Task: find the biaxial strain in the (001) plane at which the volume per atom of GaIn3Sb2As2 (P-4m2) reaches 30.04 Å³ within 0.03 Å³, using PET-OMAD-S calculations in UPET. The calculations can be run at -0.75, 0, +0.75 and +1.5 % and at no other setting.

At +1.5 %: 30.25 Å³. So far the value is too high, and stretching a crystal usually gives it more volume. This points to 0 %, giving 29.86 Å³. A linear estimate puts the target at about +0.69 %, so +0.75 % is next and gives 30.06 Å³. The result is close enough to 30.04 Å³, so the search is complete after three runs.